For ZnS (wurtzite), runs with PBEsol+D3 in GPAW search for the biaxial strain in the (0001) plane that brings the minimum direct gap to 2.06 eV, within 0.01 eV. Prior to these calculations, PBEsol was used to relax the structures. At settings other than 0, +1, +2 and +3 %, no runs can be done.

With 0 % as the starting point, the value is 2.16 eV.

Too high: that was the outcome of the first run, made at the end of the available range. With the search now confined to one side, +1 % is tried next and gives 2.14 eV.

Not yet far enough. At +2 %, further along, the value is 2.06 eV.

This falls within the tolerance, so the search for 2.06 eV ends with three runs.